Our task is to find, among 13 crystals that contain aluminium, a crystal whose effective electron mass is 0.04 mₑ, within 0.01 mₑ. Each candidate is calculated in turn with rSCAN, using GPAW. Before these calculations, the structures were relaxed with a different method, PBE. Earlier calculations have already provided the band gap for all candidates. They are collected in the following table.

```
candidate       structure  band gap (eV)
Al2SbAs             P-4m2           1.03
AlGaO3                R-3           4.45
Li2Al2SiGe3O12         P1           4.28
AlCuSiSe4             I-4           2.05
AlGaCu2Se4            I-4           0.76
Al2Ga2AsP3           Fmm2           1.78
AlGa4InAs6           C222           0.69
AlGaInN3             P3m1           1.11
AlCuS2              I-42d           2.09
Al2SbAs            Pmn2_1           1.21
AlGaInP3             Imm2           1.76
Al2GaBN4               Pm           4.14
Al4AsP3             P-43m           1.63
```

Among crystals that contain aluminium, a larger band gap has mostly gone together with a larger effective electron mass in earlier results, and this guides our choice.

The search opens with AlCuSiSe4. Its effective electron mass is 0.22 mₑ. Since we are above the target, we choose a crystal with a smaller band gap. AlGa4InAs6, at 0.69 eV, gives 0.04 mₑ. This is the crystal we were looking for, and the search ends here after two runs.